Task: pick out, from 11 crystals of space group P6_3mc, one with a maximum zone-centre phonon frequency without LO shift of 796 cm⁻¹ (within 20 cm⁻¹). The maximum zone-centre phonon frequency without LO shift comes from PET-MAD-S 1.6 runs in UPET, one crystal per run.

Each candidate's volume per atom is already known from earlier work. Here they are.

| candidate | volume per atom (Å³) |
|---|---|
| LiAlPF | 13.372 |
| MgBeSe2 | 21.600 |
| MoSiC2 | 11.536 |
| NaHgP | 25.419 |
| WSiC2 | 11.394 |
| CdTe | 35.211 |
| BeAgSb | 19.926 |
| NaZnP | 21.866 |
| NaCdP | 25.264 |
| Al5AsC3 | 13.599 |
| CsSnAs | 36.134 |

Earlier results for crystals of space group P6_3mc show a pattern. Those with a larger volume per atom mostly have a lower maximum zone-centre phonon frequency without LO shift. This guides our choice.

Start with LiAlPF. The calculated maximum zone-centre phonon frequency without LO shift is 722 cm⁻¹. This is below the target. Next comes WSiC2, whose volume per atom is smaller: 11.394 Å³. It gives 794 cm⁻¹. That is the crystal we wanted. It took two runs.